Tuning the lattice parameter c of In2SeS (P3m1) by pressure

For In2SeS (P3m1), the question was at which pressure its lattice parameter c would equal 15.5147 Å, to within 0.0400 Å. Runs with PBE+D3(BJ) in the unnamed plane-wave code were made to answer it. The calculations were restricted to the settings 0, 1.5, 3 and 4.5 GPa, and no other values were accessible.

The first run, at 0 GPa, gave 16.3230 Å. At this stage the result was too high. It is known that pressure usually shortens the lattice parameters, so the search moved to 3 GPa. There the value was 15.6871 Å. A linear estimate from the last two runs put the target at about 3.8 GPa, so the next run was made at the nearest available setting, 4.5 GPa. It gave 15.5197 Å. The result lay within the tolerance of the target, so the search for 15.5147 Å was complete after three runs.